The task is to find which of 12 crystals that contain tungsten has a density of 9.0 g/cm³, within 0.2 g/cm³. Single-candidate runs with rev-vdW-DF2 in VASP are used. For all candidates the mean atomic mass is available in advance, as listed below.

```
candidate          mean atomic mass (u)
Ti2VWSi8 (C222)                      46
WMo2Se6 (Cm)                         94
NbWMo2S8 (Pmm2)                      60
TaW2MoTe8 (Pmm2)                    139
MnWSe2S2 (P3m1)                      77
WP2 (I4/mmm)                         82
W3MoTe4S4 (P3m1)                    107
ReW3Se3S5 (P3m1)                     95
NbWMo2Se8 (P-6m2)                    92
PtWTe4 (Cm)                         148
WMo3O12 (Amm2)                       41
HfWTe3S (P-3m1)                     130
```

Earlier results for crystals that contain tungsten show that those with a higher mean atomic mass mostly have a higher density. This guides the choice of candidates. The first candidate is PtWTe4. Its density comes out as 9.4 g/cm³. Since the result exceeds the target, the search turns to TaW2MoTe8, whose mean atomic mass is lower, at 139 u. Its result is 9.0 g/cm³. This crystal satisfies the tolerance for the target value 9.0 g/cm³, which ends the search after two runs.